### Finding a crystal with a wanted minimum direct gap among crystals that contain germanium

We are looking for a crystal among 11 crystals that contain germanium whose minimum direct gap is 3.24 eV, to within 0.10 eV. Each candidate is calculated with PBEsol in ABINIT 10.8.3, one after the other. Previous calculations supply the mean nearest-neighbour distance of each candidate. They are summarised in the following table.

| candidate | structure | mean nearest-neighbour distance (Å) |
|---|---|---|
| SiGe2 | P3m1 | 2.407 |
| GeC | P6_3mc | 1.976 |
| GeSnO4 | Pnc2 | 1.897 |
| ZnGeAs2 | I-42d | 2.437 |
| ZrPtGe | half-Heusler | 2.656 |
| GeO2 | P3_221 | 1.751 |
| TiGe | zinc blende | 2.497 |
| ZrHfGe2O8 | P2 | 1.913 |
| Na2GeO3 | Cmc2_1 | 1.930 |
| HfGeSn2O8 | Pmmm | 2.005 |
| SiGeO4 | P-42_1m | 1.791 |

For crystals that contain germanium, previous results suggest that the mean nearest-neighbour distance and the minimum direct gap tend to move in opposite directions: a larger mean nearest-neighbour distance mostly means a smaller minimum direct gap. The search makes use of this.

Our first calculation was for GeSnO4. Its minimum direct gap is 1.37 eV. This falls short of the target. A candidate with a smaller mean nearest-neighbour distance is needed, and GeO2, with a mean nearest-neighbour distance of 1.751 Å, gives 3.21 eV. The result lies close enough to 3.24 eV, which makes this crystal the one we wanted. The search ended after two runs.